Finding a crystal with a given band gap among crystals that contain scandium

We had 9 crystals that contain scandium and wanted one with a band gap of 3.0 eV, give or take 0.1 eV. Each candidate took its own r2SCAN calculation in VASP, one after the other.

The table below gave the formation energy for every candidate, taken from earlier calculations.

```
candidate,structure,formation energy (eV/atom)
ScInCd2O5,P6_3/mmc,-2.03
Sc3GaGe,Pm-3m,-0.25
Sc5ZrGaTe2,Amm2,-0.82
K2LaScNb4O12,I4/mmm,-2.89
ScHf3N4,Pm-3m,-2.09
ScTaO4,Cmmm,-3.46
YSc2AlO6,R-3,-3.62
Mg2ScTaO6,P4/mmm,-2.74
Y2ScAlO6,P4/mmm,-3.45
```

Among crystals that contain scandium, earlier results showed a higher formation energy mostly going with a smaller band gap, and that guided which candidate we picked.

Our first calculation was for ScHf3N4 and gave a band gap of 0.0 eV. The value was too low. Next came YSc2AlO6, a crystal with a lower formation energy (-3.62 eV/atom), and it gave 4.9 eV. Joining the last two results with a straight line, we put the target at a formation energy of roughly -3.03 eV/atom. We took K2LaScNb4O12, the closest one left at -2.89 eV/atom, and got 0.0 eV. From the last two results, a straight line gave about -3.34 eV/atom as the formation energy to aim for. Among the remaining crystals Y2ScAlO6 was closest, at -3.45 eV/atom, and it gave 2.9 eV. So this was the crystal we had been looking for.